Which of 10 crystals that contain titanium has an effective hole mass of 1.2 mₑ, within 0.1 mₑ? The effective hole mass is calculated for one candidate at a time with PBEsol in the unnamed plane-wave code.

The minimum direct gap of every candidate is known from earlier calculations and listed below.

\begin{tabular}{lr}
\hline
candidate & minimum direct gap (eV) \\
\hline
HfTiO4 (P-3m1) & 3.56 \\
Ti2GeSnO6 (P4/mmm) & 1.38 \\
Ti2Pt2SiGe (P-4m2) & 0.90 \\
ZrTiZn2O6 (R3) & 3.25 \\
SrCaTi2O6 (Amm2) & 2.47 \\
CaZrTiPbO6 (Pmm2) & 3.00 \\
BaCaTi2O6 (Pm) & 2.31 \\
NaTi2BiO6 (R3) & 2.79 \\
TiSnO3 (cubic perovskite) & 1.03 \\
TiSnPb2O6 (P4mm) & 2.23 \\
\hline
\end{tabular}

In earlier results on crystals that contain titanium, the effective hole mass was mostly larger for those with a larger minimum direct gap. This trend guides the choice.

The first calculation, for TiSnO3, gives an effective hole mass of 0.3 mₑ. The last result is below the target, so BaCaTi2O6 follows, whose minimum direct gap of 2.31 eV is larger. It yields 1.2 mₑ. This crystal is the one that was looked for, so the search ends after two runs.